For Pt (fcc), the pressure that gives a density of 22.1 g/cm³, within 0.1 g/cm³, is sought here with AM05 in Quantum ESPRESSO. The accessible settings are limited to 0, 5, 10 and 15 GPa, and no intermediate values can be run.

A first run at 0 GPa yields 21.7 g/cm³.

Physically, pressure raises the density. The value so far being too low, the next run uses 10 GPa and produces 22.4 g/cm³.

From a linear estimate through the last two runs, the target lies near 5.7 GPa. The run at 5 GPa, the closest available, gives 22.1 g/cm³.

The search is complete, since this value is within the tolerance.